## Screening crystals that contain vanadium by elastic constant C11

The task is to pick from 16 crystals that contain vanadium the one whose elastic constant C11 is 233 GPa, to within 10 GPa. Each candidate in turn is calculated with MACE-MPA-0, using MACE 0.3.16.

From earlier calculations, the candidates have these formation energies:

```
candidate     structure  formation energy (eV/atom)
VNiSi      half-Heusler                       -0.33
VCrCN            P4/mmm                       -0.48
TaVBe2B2          P-6m2                       -0.58
V6AuSi             Pm-3                       -0.25
HfVWC2              R3m                       -0.37
V4ZnPbC2          P-6m2                       -0.26
VCoN2              R-3m                       -0.30
V2W         cubic Laves                       -0.05
VFe3N             Pm-3m                       -0.16
VCd2Rh          Heusler                        0.12
V2SiS2N2          P-6m2                       -0.77
V2Ni       antifluorite                        0.45
V7Cu              Im-3m                        0.04
V6NiSi             Pm-3                       -0.30
V6RuGe             Pm-3                       -0.31
Nb4VN5           I4/mmm                       -0.94
```

A guide for crystals that contain vanadium: when the formation energy is higher, the elastic constant C11 is mostly lower. Earlier results show this.

Starting with VFe3N, we obtain 345 GPa.

We need to come down, so we choose VCd2Rh, whose formation energy is higher, at 0.12 eV/atom. This gives 105 GPa.

Assuming a straight line through the last two results, the target lies at a formation energy of about -0.03 eV/atom. We pick V2W, whose formation energy of -0.05 eV/atom is closest, and get 341 GPa.

With a straight line through the last two results, we expect the target near a formation energy of 0.03 eV/atom. We take V7Cu (0.04 eV/atom) and get 228 GPa.

That matches the target of 233 GPa. The search ends here.